**Finding the thickness of a film with (100) faces that gives SiO2 (rutile) the electron affinity we want**

We want the thickness of a film with (100) faces at which the electron affinity of SiO2 (rutile) reaches 3.508 eV, within 0.008 eV, and we find it with HSEsol calculations in VASP. The structures we start from come out of an earlier relaxation with PBEsol, not with the method used here. The settings we can actually compute are 6.3, 10.5, 14.7 and 18.9 Å, and that is the full list.

We start at 18.9 Å and get 3.488 eV. Starting at an end of the range, we get a value that is too low. That leaves one direction to search in. 14.7 Å comes next and gives 3.508 eV. That is within the tolerance, so we stop here after two runs.